Exercise: at which thickness of a film with (100) faces does the mean nearest-neighbour distance of FeNi (C2/m) reach 2.4150 Å, within 0.0020 Å? Calculations with PBE in VASP answer this. Runs are possible only at 4.1, 8.2, 12.3 and 16.4 Å.

We begin at 8.2 Å and obtain 2.4541 Å. This is too high, and one run cannot show which way to go, so a second run is made at 12.3 Å. It gives 2.4556 Å. The last step went the wrong way, so the next run is at 4.1 Å, on the other side. It gives 2.4163 Å. Close enough to 2.4150 Å, within the tolerance. Done.

For reference, all runs of this exercise are tabulated below in the order performed.

```
thickness (Å),mean nearest-neighbour distance (Å)
8.2,2.4541
12.3,2.4556
4.1,2.4163
```